To locate the share of N replaced by As at which AlN (wurtzite) attains a refractive index at 193 nm of 1.9 within 0.1, we performed PBEsol calculations in VASP at several settings. Runs are available at 0, 16.7, 50, 83.3 and 100 % and at no other setting.

We begin at 0 %, where the calculation yields 3.2. With the first run placed at the outermost setting and its result above the target, every remaining candidate lies on one side. The next step is 16.7 %, and it gives 2.8. Drawing a straight line through the two most recent results, we estimate that the target is reached near 54 %. We therefore run at 50 %, the closest available setting, and obtain 1.9. Since this falls inside the tolerance, the search ends, after three runs in total.

The complete sequence of runs, from the first to the last, is given in the following table.

```
share replaced (%)  refractive index at 193 nm
0                                          3.2
16.7                                       2.8
50                                         1.9
```